### Screening crystals of four elements for a desired elastic constant C11

The question considered here is which of 12 crystals of four elements reaches an elastic constant C11 of 49.16 GPa to within 10.00 GPa. Calculations in UPET 0.3.1 with PET-MAD-S 1.6 address it, candidate by candidate.

The mean nearest-neighbour distance of each candidate is known from earlier calculations and is listed in the following table.

```
candidate,mean nearest-neighbour distance (Å)
CaAg2IN (P4/mmm),2.491
InAuPd2Sn2 (P-3m1),2.784
BeAg2GeS4 (I-42m),2.255
TiNb4C2N3 (R3m),2.186
GaIn2BiP2 (P3m1),2.518
Li6WSiS8 (P-42m),2.265
LiAl2AgSe4 (I-4),2.451
YAlGa2N4 (P-42m),1.976
AlInAg2Te4 (I-4),2.698
AlB2AsP2 (P3m1),2.036
La2ZrS2N2 (P-6m2),2.504
Si4GeSnN8 (R3m),1.864
```

As earlier results for crystals of four elements show, those with a larger mean nearest-neighbour distance mostly have a lower elastic constant C11, and this relationship informs the order in which candidates are examined.

The calculation for Si4GeSnN8, taken first, gives 564.07 GPa.

To lower the result, a candidate with a larger mean nearest-neighbour distance is selected, namely AlInAg2Te4 (2.698 Å). It yields 54.55 GPa.

This crystal is therefore the one that was sought, and the search ends after two runs.